Goal: a volume per atom of 18.6 Å³ for Si3Ge3SnC (Pmm2), within 0.1 Å³, by adjusting the biaxial strain in the (001) plane. Calculations: PET-OMAD-S, UPET 0.3.1. I have -3.6, -2.4, -1.2 and 0 % to choose from when setting up runs, and nothing in between.

I began with 0 % and got 19.1 Å³.

The result so far is too high. Since stretching a crystal usually gives it more volume, I moved to −2.4 %, which gives 18.6 Å³.

This meets the target of 18.6 Å³ within the tolerance, and I stopped after two runs.